## Finding a target ionisation energy within films with (10-10) faces that contain silicon

Task: among 11 films with (10-10) faces that contain silicon, find one with an ionisation energy of 5.481 eV, within 0.100 eV. The ionisation energy is calculated one candidate at a time with PBE in Quantum ESPRESSO 7.5. For each candidate, earlier calculations have already given the band gap:

<table>
<tr><th>candidate</th><th>crystal structure</th><th>film</th><th>band gap (eV)</th></tr>
<tr><td>SiC(10-10)</td><td>wurtzite</td><td>10.7 Å, H-capped</td><td>2.770</td></tr>
<tr><td>Si5PbC6(10-10)</td><td>P31m</td><td>4.8 Å</td><td>0.152</td></tr>
<tr><td>SiGe(10-10)</td><td>wurtzite</td><td>10.3 Å, H-capped</td><td>0.861</td></tr>
<tr><td>Si(10-10)</td><td>R-3</td><td>3.4 Å, H-capped</td><td>2.658</td></tr>
<tr><td>Zn3Si2GeN6(10-10)</td><td>P31m</td><td>9.4 Å</td><td>0.730</td></tr>
<tr><td>SiSnC2(10-10)</td><td>P6_3mc</td><td>5.8 Å</td><td>0.456</td></tr>
<tr><td>K2Si2Pb2O7(10-10)</td><td>P-3</td><td>5.0 Å</td><td>3.229</td></tr>
<tr><td>SiGe3(10-10)</td><td>P6_3mc</td><td>3.5 Å, H-capped</td><td>1.626</td></tr>
<tr><td>HfSiO4(10-10)</td><td>P6_3mc</td><td>5.1 Å</td><td>4.569</td></tr>
<tr><td>SiO2(10-10)</td><td>R32</td><td>9.3 Å</td><td>3.769</td></tr>
<tr><td>TiSiC2(10-10)</td><td>P6_3mc</td><td>8.3 Å</td><td>0.382</td></tr>
</table>

Among films with (10-10) faces that contain silicon, those with a larger band gap mostly have a higher ionisation energy, according to earlier results. The choice follows that.

To begin, SiO2(10-10) was calculated. It gives 7.893 eV. The last result is above the target, so the search moves to a smaller band gap. SiGe(10-10), with 0.861 eV, gives 4.441 eV. Joining the last two results by a straight line points to a band gap of roughly 1.737 eV. SiGe3(10-10) lies nearest with 1.626 eV and yields 4.924 eV. Linear estimate from the last two results: a band gap near 2.508 eV. Of the remaining candidates, Si(10-10), at 2.658 eV, comes nearest. Result: 5.443 eV. That matches 5.481 eV within the tolerance, so this is the crystal.